Task: find the biaxial strain in the (100) plane at which the volume per atom of SiGe2Sn (P-4m2) reaches 25.682 Å³, within 0.030 Å³. Calculations with GFN1-xTB in tblite 0.8.0 answer this. The available settings are -0.75, 0, +0.75 and +1.5 %, and nothing in between can be run.

A first calculation at 0 % returns 25.244 Å³. Current value: too low. It is known that stretching a crystal usually gives it more volume. Accordingly, +0.75 % comes next and gives 25.456 Å³. A straight line through the last two runs reaches the target near +1.55 %. The nearest available setting is +1.5 %, which gives 25.677 Å³. This lies within the tolerance. Done in three runs.

The table gives every run, in order of execution.

| strain (%) | volume per atom (Å³) |
|---|---|
| 0 | 25.244 |
| 0.75 | 25.456 |
| 1.5 | 25.677 |